Crystals that contain calcium: selection by effective hole mass

The aim is to find which of 10 crystals that contain calcium has an effective hole mass of 4.57 mₑ, within 0.20 mₑ. The effective hole mass is calculated with PBE in VASP 6.6.1, one candidate at a time. Earlier calculations give the band gap of each candidate, as listed in the following table.

| candidate | structure | band gap (eV) |
|---|---|---|
| Cs4CaSn2PbBr12 | I4/mmm | 1.364 |
| BaCaCl2F2 | R-3m | 3.225 |
| Ca4Zr4S11O | P1 | 1.356 |
| Ca3PbF8 | Cmmm | 5.128 |
| CaYScO4 | I4mm | 3.470 |
| CaZrAl2O6 | R32 | 3.680 |
| Ca2Zn2SeS3 | P3m1 | 1.569 |
| Ca3Sc2N4 | C2/c | 2.271 |
| CaMg2N2 | P-3m1 | 2.012 |
| CaBe2CS | P3m1 | 1.229 |

Earlier results for crystals that contain calcium indicate that the band gap and the effective hole mass mostly rise together. Candidates with a larger band gap are therefore expected to have a larger effective hole mass.

The first calculation is made for CaMg2N2 and yields 0.49 mₑ.

Because the last result is too low, the search moves to a crystal with a larger band gap, namely Ca3PbF8 (5.128 eV). The result is 4.59 mₑ.

That result is within the tolerance, so this is the crystal that was sought.